Question: for which strain along [1-100] under uniaxial stress is the minimum direct gap of Mo2SeS3 (P3m1) equal to 1.29 eV, within 0.01 eV? I settle it with calculations at the LDA level in Quantum ESPRESSO. Before these calculations, I relaxed the crystal structures with PBE+D3(BJ). For the calculations, I am limited to 0, +1.2, +2.4 and +3.6 %.

At 0 % I obtain 1.34 eV.

Starting from the extreme setting gave a value that is too high, so I move inward to +1.2 %. The result is 1.29 eV. I am now within the tolerance of the target and stop after two runs.